# Which thickness of a film with (001) faces brings ZnS (P4_2/mnm) to the wanted minimum direct gap

Here is how I looked for the thickness of a film with (001) faces that brings the minimum direct gap of ZnS (P4_2/mnm) to 2.39 eV, within 0.02 eV. All runs used PBE+D3(BJ) in Quantum ESPRESSO. All structures had been relaxed beforehand with r2SCAN. The setup allows runs at 3.8, 7.6, 11.4 and 15.2 Å, but not at any other setting.

Starting at 3.8 Å, the calculation gave 3.35 eV. After the first result came back too high at an end of the range, the search could only go one way. 11.4 Å was next in line and returned 2.45 eV. Since the last step moved toward the target without reaching it, I continued to 15.2 Å and got 2.40 eV. Since that falls inside the tolerance, no further runs were needed. In total it took three runs.